Finding the biaxial strain in the (001) plane that gives Si3GeO8 (C2) a chosen density

The question is which biaxial strain in the (001) plane brings the density of Si3GeO8 (C2) to 2.62 g/cm³ within 0.01 g/cm³. It is answered by runs with r2SCAN in VASP 6.6.1. Runs are possible only at -1, 0, +1 and +2 %.

The search starts at +1 %. The result is 2.68 g/cm³. So far the value is too high. It is known that stretching a crystal usually lowers its density. This points to +2 % as the next setting. The result is 2.62 g/cm³. This is within the tolerance of the target. The search ends with two runs in total.